This search runs through 10 crystals that contain zinc one by one. It stops at a band gap of 0.46 eV, within 0.10 eV. All calculations use optB88-vdW in SIESTA 5.4.2. The structures were relaxed beforehand with r2SCAN.

The mean atomic mass of all candidates is already at hand:

| candidate | structure | mean atomic mass (u) |
|---|---|---|
| MgZnO2 | R-3m | 30.42 |
| Zn3TeSeS | Imm2 | 72.46 |
| Lu4Zn2CuIr | R-3m | 135.80 |
| ZnAlGaS4 | I-4 | 41.48 |
| ZnCdTe2 | Cm | 108.25 |
| ZnCdSnO4 | Pmma | 51.50 |
| Zn2GaIn3O8 | R-3m | 48.07 |
| MgZn4S5 | R3m | 44.61 |
| Zn3HgTe2Se2 | Pmm2 | 101.23 |
| Zn3Al5 | P2/m | 41.38 |

Earlier results cover crystals that contain zinc. In these, the band gap is mostly smaller where the mean atomic mass is higher. The search uses this as a guide.

Candidate one is MgZnO2. Result: 2.80 eV. The result exceeds the target. So the search moves to a higher mean atomic mass, picking Zn3HgTe2Se2 (101.23 u). The result is 0.36 eV. This is the crystal sought. The search ends after two runs.